For CdGeP2 (I-42d), I searched for the biaxial strain in the (110) plane that gives a density of 4.809 g/cm³ within 0.009 g/cm³, using PBEsol in the unnamed plane-wave code. The setting can only take the values -3, -2, -1 and 0 %.

At 0 % the result is 4.636 g/cm³. The last value is too low, and stretching a crystal usually lowers its density. The next setting is therefore -2 %, with a result of 4.755 g/cm³.

A straight-line estimate through the last two runs gives about -2.9 %. Running the nearest setting, -3 %, yields 4.812 g/cm³. That is close enough to 4.809 g/cm³ to be within the tolerance, so no further runs are needed.